Target: a bulk modulus of 57.4 GPa, within 8.0 GPa, from a pool of 10 crystals of three elements. Each run covers one candidate, using MACE-MPA-0 in MACE. From earlier calculations, the volume per atom of every candidate is already known:

```
candidate     structure  volume per atom (Å³)
Zn4BeSe5            I-4                22.373
Nb3InN4           Pm-3m                11.545
Zr2CO            P4/mmm                12.572
Al6CoNi           P-6m2                14.006
FePdPt2            Pmmm                14.899
LiGaS2            I-42d                20.584
TaFeSb     half-Heusler                17.165
NiRu2Si6           Immm                14.378
NiCu3Ir2          P-3m1                12.886
TiWSi4             F222                13.676
```

For crystals of three elements, earlier results mostly pair a larger volume per atom with a lower bulk modulus. Candidates are picked with this in mind.

Starting from TaFeSb, the calculated bulk modulus is 226.4 GPa. Above target, so we choose a larger volume per atom. Zn4BeSe5 (22.373 Å³) gives 61.6 GPa. Here the search ends, since this is the crystal that was looked for.